## On finding a specified elastic constant C44 among crystals of four elements

This section searches 12 crystals of four elements for an elastic constant C44 of 16.61 GPa within 3.00 GPa, calculating one candidate at a time with SevenNet-l3i5+D3(BJ) in SevenNet.

Values of the formation energy are available for every candidate from prior calculations. They are given in the table.

| candidate | structure | formation energy (eV/atom) |
|---|---|---|
| ZnHgTeSe | R3m | −0.314 |
| AlGaIn2S6 | R3 | −0.760 |
| MgZn3HgS5 | R3m | −0.843 |
| LaAgSeO | P3m1 | −1.675 |
| Cd3HgTe2Se2 | P3m1 | −0.372 |
| NaTi2BiO6 | P4mm | −2.481 |
| Zn2GeSnO6 | R3 | −1.581 |
| NaYSn2O6 | P4/mmm | −2.089 |
| GaIn4BN6 | P3 | −0.136 |
| TiSnPb2O6 | P4/mmm | −1.902 |
| Li2TaNbO6 | R-3 | −2.614 |
| AlCuNCl | P3m1 | −0.812 |

For crystals of four elements, previous calculations indicate that the elastic constant C44 is mostly lower where the formation energy is higher. The candidates are selected on this basis.

The first calculation, for Li2TaNbO6, yields an elastic constant C44 of 90.77 GPa. Being above the target, the result points to a crystal with a higher formation energy. For Cd3HgTe2Se2, with −0.372 eV/atom, the calculation gives 9.46 GPa. Joining the two most recent results by a straight line indicates a formation energy of about −0.569 eV/atom. Among those left, AlGaIn2S6 (−0.760 eV/atom) lies nearest and gives 14.45 GPa. With this result the search among the crystals is complete, after three runs.